Screening crystals of three elements for a target minimum direct gap

We have 11 crystals of three elements and want the one whose minimum direct gap is 1.83 eV, give or take 0.08 eV. Each candidate is calculated separately with TM in VASP.

From earlier calculations we already know the mean nearest-neighbour distance of each candidate:

```
candidate         structure  mean nearest-neighbour distance (Å)
KTaO3                  Cmmm                               2.1423
ScAl5N6                P3m1                               1.9073
GeSiO3     cubic perovskite                               1.9372
Al2Se2S                  Cm                               2.3235
Zn3CdSe4              P-4m2                               2.4711
LaNbO4               I4_1/a                               1.9774
Hf3TiO8                Immm                               2.0174
BaTiO3     cubic perovskite                               2.1656
LaNbSe4              I4_1/a                               2.5235
NbAgN2                 R-3m                               2.0883
Sr3Ga2O6             I4/mmm                               2.0820
```

Among crystals of three elements, a larger mean nearest-neighbour distance has mostly gone together with a smaller minimum direct gap in earlier results, and we can use that to pick candidates.

Starting with KTaO3, the result is 2.85 eV.

That is too high, so the next candidate should have a larger mean nearest-neighbour distance: Al2Se2S, with 2.3235 Å. It gives 1.39 eV.

That is too low, so the next candidate should have a smaller mean nearest-neighbour distance: BaTiO3, with 2.1656 Å. It gives 2.02 eV.

Result after three runs: no crystal found. What we computed and the rule behind the search both point to a mean nearest-neighbour distance between 2.1656 Å and 2.3235 Å for the crystal we are after. Every untried candidate falls outside that range. The closest was BaTiO3, at 2.02 eV.